# Finding the thickness of a hydrogen-capped film with (001) faces for a target minimum direct gap in Ge (diamond)

The question is at which thickness of a hydrogen-capped film with (001) faces the minimum direct gap of Ge (diamond) reaches 1.8 eV, within 0.1 eV. Calculations with HSE06 in VASP answer it. The crystal structures had been relaxed beforehand with a different method, PBE. We can run calculations at the following settings only: 4.3, 8.6, 13 and 17.3 Å.

At 4.3 Å, the first run gives 2.9 eV.

With the starting setting at the edge of what is available and its result above the target, the search can only proceed in one direction. It moves to 13 Å, where the calculation returns 1.4 eV.

The results at 4.3 Å and 13 Å bracket the target. So 8.6 Å, between these two, is tried next. It gives 1.8 eV.

The search is complete. At 8.6 Å the result is 1.8 eV, close enough to 1.8 eV.